### Adjusting biaxial strain in the (001) plane to reach a set in-plane stress in SiGe4Sn (Imm2)

The question was which biaxial strain in the (001) plane gave SiGe4Sn (Imm2) an in-plane stress of 1.637 GPa, within 0.200 GPa. It was answered with calculations using SevenNet-l3i5 in SevenNet. Only the settings -2, -1, +1 and +2 % were available for the runs.

At +1 %, the first run gave 0.901 GPa.

Because more stretching needs more tensile stress, a result that was too low indicated which side to search next. The workflow ran +2 % and obtained 1.741 GPa.

With 1.741 GPa at +2 %, the target was met. In total, two runs were made.